Solution: choosing the pressure that gives Sn3SeS5 (P3m1) its wanted lattice parameter c

The task is to find the pressure at which Sn3SeS5 (P3m1) has a lattice parameter c of 17.3189 Å, within 0.0300 Å. The runs use PET-MAD-S 1.6+D3(BJ) in UPET. At settings other than 0, 0.5, 1 and 1.5 GPa, no runs are possible.

The first run, at 0 GPa, gives 17.8631 Å. So far the result is too high, and pressure usually shortens the lattice parameters. This points to 1 GPa as the next setting. It gives 17.4940 Å. From the last two runs, a linear estimate gives about 1.47 GPa. Of the settings available, 1.5 GPa is nearest: 17.3399 Å. Since this lies within the tolerance of the target value, no further runs are needed.